Which biaxial strain in the (0001) plane gives Zn2Co3O8 (P6_3mc) a strain normal to the plane of -0.85 %, within 0.10 %? Runs with r2SCAN in VASP 6.6.1 settle it. The available settings are -1, -0.5, +0.5 and +1 %, and no others.

At -0.5 %, the first result is 0.54 %.

The value so far is too high. Since a crystal that is stretched in a plane usually gets thinner across it, the next setting is +1 %, which gives -1.06 %.

The target falls between the values at -0.5 % and +1 %. The run at +0.5 %, between the two, gives -0.51 %.

The target -0.85 % is bracketed by the neighbouring settings +0.5 % and +1 %, but neither result is close enough, so the search stops without a hit. +1 % is closest at -1.06 %. Interpolating linearly yields about +0.81 %.